At which biaxial strain in the (001) plane does GaAlP2 (P-4m2) have a minimum direct gap of 1.796 eV? Tolerance 0.010 eV. Runs use revPBE in GPAW 26.7.0. We can compute at -1, 0, +1 and +2 % and at no other settings.

Run 1, at -1 %, gives 1.843 eV.

The first run used the setting at one end of the range. Its value was too high. Only settings on one side are left, so +1 % is next. It gives 1.717 eV.

A line through the last two points hits the target near -0.3 %. Closest option is 0 %. Got 1.801 eV.

This meets the target of 1.796 eV. Done after three runs.